To determine the biaxial strain in the (11-20) plane at which NaLiNb2O6 (R3) attains an in-plane stress of 2.03 GPa, within 0.40 GPa, a series of PBEsol calculations was carried out in Quantum ESPRESSO. Only the settings -2, -1, +1 and +2 % can be examined, as the runs are restricted to these values.

A first run at -2 % produces -4.95 GPa. Because more stretching needs more tensile stress, a result that is too low points to the side of the range where +1 % lies, and the run at that setting gave 2.01 GPa. This lies within the tolerance, and the search ended there.